The biaxial strain in the (100) plane is adjusted until the volume per atom of MgZn3Cd2O6 (Cm) lies within 0.02 Å³ of 13.60 Å³. Each run uses r2SCAN as implemented in VASP. Runs could be carried out at 0, +1.2, +2.4 and +3.6 % and at no other setting.

The initial setting is 0 %. It gives 13.24 Å³. The value obtained so far was too low. It is known that stretching a crystal usually gives it more volume. The next run therefore used +1.2 %, on the side this points to. It gave 13.36 Å³. A linear estimate from the last two results points to about +3.6 %. The run at +3.6 %, the closest available setting, gives 13.59 Å³. This result lies within the tolerance, so the search ends here.